## Finding the strain along [1-100] under uniaxial stress that gives ScZnInO4 (R3m) a target transverse strain

For ScZnInO4 (R3m), the strain along [1-100] under uniaxial stress is changed until the transverse strain comes to -0.569 %, within 0.100 %. Method: PBEsol. Program: VASP. Runs are available only at -3, -1.5, +1.5 and +3 %.

At -1.5 %, the first run gives 0.595 %. The value is too high, and a crystal that is stretched in one direction usually shrinks across it. So +1.5 % comes next. It gives -0.527 %. This is within the tolerance. The search ends.